Going through crystals that contain gallium for one with the wanted minimum direct gap

Looking for a minimum direct gap of 1.79 eV within 0.10 eV among 16 crystals that contain gallium, calculating one candidate at a time with PBEsol in CP2K.

Here is the mean atomic mass for every candidate, known before the search:

```
candidate,structure,mean atomic mass (u)
AlGa2As3,P3m1,65
Al5GaP6,P3m1,33
AlGa5P6,Cm,47
Y2AlGa2N5,R-3m,41
GaAgO2,R-3m,52
YGa4BN6,P3m1,39
ScGaO3,R-3,33
Rb4NbGaF12,P-3m1,41
LaYGa2O6,P4/mmm,46
GaP,Pa-3,50
GaB5As6,Pmm2,48
YGa2InO6,R3,44
Al3Ga2InP6,Cm,43
Al2GaInO6,P-3m1,33
GaAs,wurtzite,72
TaNbGa2O8,P2,45
```

Earlier work on crystals that contain gallium suggests a rule of thumb: where the mean atomic mass is higher, the minimum direct gap is mostly smaller. We follow it here.

First candidate: ScGaO3, with a minimum direct gap of 4.33 eV. Too high, so we chose GaAgO2, with a higher mean atomic mass of 52 u. It gives 1.74 eV. This one fits 1.79 eV within the tolerance, so the search ends here after two runs.